Selecting from crystals of space group P3m1 that contain tin by mean nearest-neighbour distance

Which of 10 crystals of space group P3m1 that contain tin has a mean nearest-neighbour distance of 2.734 Å, within 0.020 Å? We calculate the mean nearest-neighbour distance for one candidate at a time, with GFN1-xTB in tblite.

The mean atomic mass needs no new calculation. The table shows it for each candidate.

| candidate | mean atomic mass (u) |
|---|---|
| Si12SnC3 | 31 |
| Si3Ge3SnC | 54 |
| SiGe7Sn4 | 84 |
| Ge4SnC3 | 56 |
| GeSn | 96 |
| SiGe3Sn2 | 81 |
| Si3Sn13 | 102 |
| ZnIn6SnN8 | 62 |
| Si8Ge3Sn | 47 |
| Ge3SnC4 | 48 |

The choice follows a trend from earlier results for crystals of space group P3m1 that contain tin: a higher mean atomic mass mostly comes with a larger mean nearest-neighbour distance.

1. The search begins with Ge4SnC3, at a mean nearest-neighbour distance of 1.980 Å.
2. The result lies below the target. The next candidate needs a higher mean atomic mass. We take Si3Sn13 (102 u) and get 2.722 Å.

This crystal fits the target of 2.734 Å. We end the search here.